**Ta2O5 (Pmm2): adjusting biaxial strain in the (001) plane to reach a target band gap**

Target: a band gap of 2.610 eV for Ta2O5 (Pmm2), with a tolerance of 0.010 eV. The setting to vary is the biaxial strain in the (001) plane, and the calculations use r2SCAN in VASP 6.6.1. Only the settings -3, -2, -1 and 0 % are available, so the search is limited to these values.

First setting: -2 %. Result: 2.578 eV.

Since the value is too low and one run cannot tell the direction, we also run at 0 %. The result is 2.468 eV.

A straight line through the last two runs reaches the target at about -2.6 %. The nearest available setting is -3 %, which gives 2.628 eV.

The target of 2.610 eV lies between the results for -3 % and -2 %, which are neighbouring settings, but neither result is within the tolerance. The closest is -3 %, with 2.628 eV. A straight line between the two results reaches the target at about -2.6 %.